## Matching a target formation energy within a set of crystals that contain gallium

Objective: one of 12 crystals that contain gallium with a formation energy of -0.48 eV/atom, to within 0.07 eV/atom. Method: rSCAN in GPAW 26.7.0, one candidate per run. The mean nearest-neighbour distance of the candidates, known from previous calculations, is listed below.

| candidate | structure | mean nearest-neighbour distance (Å) |
|---|---|---|
| LuGaO3 | cubic perovskite | 2.0592 |
| Ga6SbAs2P3 | P3m1 | 2.4177 |
| ScAl2GaN4 | P3m1 | 1.9242 |
| Al2GaInN4 | P3m1 | 1.9278 |
| Ga3AsP2 | I-4m2 | 2.3921 |
| Ga4TeSeS2 | Pm | 2.3878 |
| Sc6Ga2O | Fm-3m | 2.3767 |
| AlGaSe2 | I4/mcm | 2.5742 |
| AlGaCu2O4 | P-3m1 | 1.8854 |
| GaInO3 | P6_3/mmc | 1.9971 |
| Ga3Sb2As | I-4m2 | 2.5723 |
| AlGa2Co2 | P-3m1 | 2.4047 |

Among crystals that contain gallium, previous calculations indicate that those with a larger mean nearest-neighbour distance mostly have a higher formation energy, which is used to select the next candidate. The first calculation, for Ga6SbAs2P3, yields -0.40 eV/atom. The next candidate, Ga3AsP2, has a smaller mean nearest-neighbour distance of 2.3921 Å, chosen because the last result was too high. Its result is -0.49 eV/atom. This is the crystal that was sought, and the search ends.